The biaxial strain in the (11-20) plane required for MgZnCdO3 (P-3m1) to have a minimum direct gap of 0.857 eV, within a tolerance of 0.010 eV, is found through a series of PBEsol calculations in VASP. Runs can be carried out at -2, -1, 0, +1 and +2 %, and at no other setting.

The search begins at 0 %, where the result is 0.944 eV. To learn which way to move from a value above the target, a second calculation is carried out at -2 %. It gives 1.003 eV. A straight line through the last two runs reaches the target at about +2.9 %. The nearest available setting is +2 %, which gives 0.758 eV. The target falls between the values obtained at 0 % and +2 %. A run at +1 %, which lies between these settings, yields 0.852 eV. This is within the tolerance, and the search ends after four runs.